The question is which of 11 crystals that contain indium has a band gap within 0.06 eV of 1.40 eV. rSCAN calculations in GPAW 26.7.0 are done for one candidate at a time. All structures used here had previously been relaxed with r2SCAN.

Known values of mean atomic mass for each candidate are given in the table.

```
candidate       structure  mean atomic mass (u)
AlGa4InP6            P3m1                 50.54
Al3In3As2N4          P3m1                 52.61
Sc2GaIn3N6             Cm                 49.01
In2CdTe4             Ama2                121.78
Y2AlInN4             P3m1                 46.96
In2Sn        antifluorite                116.12
Zr2InB           P6_3/mmc                 77.02
In3Au               Fm-3m                135.36
Ba2In2O5             Ima2                 64.92
InAu2Pd              P3m1                153.79
In3AsP2                Cm                 80.22
```

For crystals that contain indium, earlier results indicate that the band gap is mostly smaller when the mean atomic mass is higher. This rule guided the next choice. The first candidate is In2CdTe4, with a band gap of 0.69 eV. The result is too low, so a crystal with a lower mean atomic mass is chosen next: Zr2InB, with 77.02 u. It gives 0.00 eV. This result for Zr2InB does not follow the rule of thumb, as it is further from the target. Other factors besides mean atomic mass must matter. Because the result is too low, Y2AlInN4 is calculated next, as its mean atomic mass of 46.96 u is lower. It gives 1.47 eV. A straight line through the last two results puts the target at a mean atomic mass of about 48.39 u. Of the crystals left, Sc2GaIn3N6 comes nearest, at 49.01 u, and gives 1.60 eV. The result for Sc2GaIn3N6 moved away from the target, against the rule of thumb. The mean atomic mass therefore does not determine the result alone. Because the result is too high, Ba2In2O5 is calculated next, as its mean atomic mass of 64.92 u is higher. It gives 1.36 eV. Since the result agrees with 1.40 eV, this crystal is the one that was looked for.